### Finding the biaxial strain in the (0001) plane at which TlBiS2 (R-3m) reaches a target minimum direct gap

We sought the biaxial strain in the (0001) plane at which the minimum direct gap of TlBiS2 (R-3m) reaches 0.340 eV, within 0.006 eV, using PBE calculations in CP2K. Only the settings -0.75, 0, +0.75 and +1.5 % are accessible in the present set of runs.

Our initial setting of 0 % gives 0.412 eV. The value exceeds the target, and with a single run the direction is unknown. At +1.5 %, a second calculation gives 0.340 eV. Since this result is within the tolerance, no further runs were needed. In total, the search took two runs.